We look for a crystal with a maximum zone-centre phonon frequency without LO shift of 625 cm⁻¹ within 30 cm⁻¹ among 16 crystals of three elements. Each candidate gets its own MACE-MPA-0 calculation in MACE.

The mean atomic mass is known beforehand for every candidate, as the table shows.

```
candidate	mean atomic mass (u)
Mn3Co3Ni4 (P4mm)	57.64
AlRuMo2 (Heusler)	79.99
Zn6TeSe5 (R32)	76.23
LiMnS2 (R-3m)	31.50
MnCoPt6 (R-3m)	160.54
Li2GeC (P6_3/mmc)	24.63
InAuO2 (P6_3/mmc)	85.95
AlNO4 (P3_221)	17.50
HfTiO4 (I-4m2)	48.39
LiCuH2 (P6_3/mmc)	18.13
Zn2PbS3 (P-3m1)	72.36
Hf2FePt3 (R-3m)	166.34
Al2PtRh (P4/mmm)	87.99
Mn3Cu2O5 (R-3m)	37.19
PdPt3Si2 (Amm2)	124.64
MgCu4O5 (R-3m)	35.85
```

To choose candidates, we use a trend from earlier results: among crystals of three elements, a higher mean atomic mass mostly comes with a lower maximum zone-centre phonon frequency without LO shift.

First we compute Zn2PbS3 and find a maximum zone-centre phonon frequency without LO shift of 268 cm⁻¹.

Too low, so we turn to a lower mean atomic mass and pick AlNO4 (17.50 u). The result is 968 cm⁻¹.

A linear estimate from the last two results suggests a mean atomic mass of roughly 44.38 u. The closest remaining candidate is HfTiO4 (48.39 u), which yields 608 cm⁻¹.

This meets the target 625 cm⁻¹, so this crystal is the one we look for. The search ends after three runs.